Locating the biaxial strain in the (10-10) plane at which MoP (WC type) attains a target density

We determine the biaxial strain in the (10-10) plane at which the density of MoP (WC type) reaches 7.32 g/cm³ within 0.02 g/cm³, using r2SCAN calculations in the unnamed plane-wave code. Calculations are available only at the following settings: 0, +1.5, +3 and +4.5 %.

The first setting, +1.5 %, yields 7.17 g/cm³.

The current value is too low. Since stretching a crystal usually lowers its density, the next run uses 0 % and gives 7.31 g/cm³. With this result inside the tolerance, the search concludes after two runs.